**Finding the share of Zn replaced by Mg that gives ZnSe (zinc blende) a chosen lattice parameter a**

The aim is to find the share of Zn replaced by Mg at which ZnSe (zinc blende) has a lattice parameter a of 5.920 Å, within 0.020 Å. Each run is a PBEsol calculation in CP2K. The search is limited to the settings 0, 25, 50, 75 and 100 %, since runs are possible there and nowhere else.

At 0 %, the first value is 5.668 Å. The result of the first run, taken at an end of the available settings, is too low. This leaves the settings on one side only. With 50 %, the calculation gives 5.833 Å. A straight line through the last two runs reaches the target at about 76 %. The nearest available setting is 75 %, which gives 5.917 Å. That meets the target within the tolerance, so the search finishes with three runs.